At which pressure does the lattice parameter c of Al2GaPtRu2 (Cmmm) come to 3.070 Å, within 0.003 Å? We answer this with PBE runs in VASP. The only settings we can calculate are 0, 2.5, 5, 7.5 and 10 GPa.

We begin with 0 GPa, which yields 3.108 Å. So far the value is too high, and pressure usually shortens the lattice parameters. This points to 2.5 GPa as the next setting. It gives 3.094 Å. The linear estimate from the last two runs points to 6.8 GPa. We run at 7.5 GPa, the closest setting we have, and get 3.070 Å. The value is close enough to 3.070 Å, so the search closes after three runs.